Goal: find the biaxial strain in the (100) plane that gives CsPbBrCl2 (P4/mmm) a minimum direct gap of 2.948 eV, to within 0.020 eV. Each run is a GLLB-SC calculation in GPAW. All crystal structures had been relaxed with r2SCAN before these calculations. The available settings are -3, -2, -1 and 0 %. No other settings can be run.

Starting at 0 % yields 3.095 eV. After a first run at the end of the range that came out too high, only one direction is left. −1 % gives 3.004 eV. The linear estimate is about −1.6 %. We use −2 %, the nearest setting, and obtain 2.906 eV. The search ends without a match. The target of 2.948 eV falls between the results for −2 % and −1 %, but both miss the tolerance. −2 % comes closest, at 2.906 eV. Linear interpolation gives about −1.6 % for the target.